Task: find the thickness of a film with (100) faces at which the electron affinity of Al4GaP5 (I-4) reaches 4.83 eV, within 0.02 eV. Each trial is a PBE calculation in VASP 6.6.1. For this exercise, the available settings are limited to 4.4, 8.7, 13.1 and 17.4 Å.

We start at 17.4 Å and obtain 4.64 eV.

Since the starting setting was an extreme one and its result came out too low, the search can only move in one direction. Trying 8.7 Å gives 4.84 eV. That is close enough to 4.83 eV to lie within the tolerance, so the search stops after two runs.